Target: a mean nearest-neighbour distance of 2.148 Å for TiTaWN3 (Pm), with a tolerance of 0.001 Å. The setting to vary is the pressure, and the calculations use rev-vdW-DF2 in CP2K 2026.2. The settings available for the runs are 0, 1.5, 3 and 4.5 GPa, and no others.

First setting: 3 GPa. Result: 2.151 Å. So far the result is too high. We know that pressure usually brings the atoms closer together, so the next run uses 4.5 GPa. It gives 2.148 Å. The result matches the target within the tolerance, so we stop here.